### Searching crystals of space group P3m1 for a chosen density of states near the Fermi level

We look for a crystal among 10 crystals of space group P3m1 with a density of states near the Fermi level of 0.37 states/eV per atom, to within 0.03 states/eV per atom. Each candidate is calculated separately, using PBE in VASP.

For each candidate, the volume per atom is already available from earlier calculations. The values are as follows.

```
candidate,volume per atom (Å³)
FeNiPt,13.127
LaTiBi2O6,14.776
NiPdSi,13.445
Si6GePb,22.939
Ge5Sn,25.939
Zn2CuO3,12.203
Si2Ge2SnC,20.006
HfNbN2,14.066
Co8RhRu,11.603
B2SbP3,15.936
```

Earlier results for crystals of space group P3m1 show that those with a larger volume per atom mostly have a lower density of states near the Fermi level. This guides which candidate to try next.

The search begins with Zn2CuO3, whose density of states near the Fermi level is 0.53 states/eV per atom. Since the value is too high, we pick LaTiBi2O6, whose volume per atom is larger at 14.776 Å³. The calculation gives 0.37 states/eV per atom. Since this matches 0.37 states/eV per atom within the tolerance, the search ends with this crystal.